Calculations with PBEsol in GPAW were used to find which of 10 crystals of space group Cm has a band gap of 1.21 eV, within 0.06 eV. We calculated one candidate at a time.

For each candidate, the formation energy has been calculated previously. The values are collected below.

| candidate | formation energy (eV/atom) |
|---|---|
| MgTiS3 | -1.290 |
| SiGe2Pb | 0.205 |
| Si3GeC | 0.222 |
| Mg2Zn3CdO6 | -1.764 |
| TaSi5SnC5 | 0.182 |
| Al5Sb3AsP | -0.245 |
| SiGe2Sn3 | 0.073 |
| Mg4Zn3O7 | -2.170 |
| CdPbS2 | -0.462 |
| AlInS3 | -0.800 |

Among crystals of space group Cm, a higher formation energy mostly goes with a smaller band gap, according to earlier results. We use this to guide the search.

We started with SiGe2Pb, which gave 0.00 eV.

The last result fell short of the target. We therefore moved to a lower formation energy and calculated AlInS3 (-0.800 eV/atom), obtaining 1.47 eV.

A straight line through the last two results puts the target at a formation energy of about -0.622 eV/atom. Of the remaining candidates, CdPbS2 comes nearest, at -0.462 eV/atom, and it gave 1.20 eV.

It is therefore the crystal that was looked for. The search required three runs.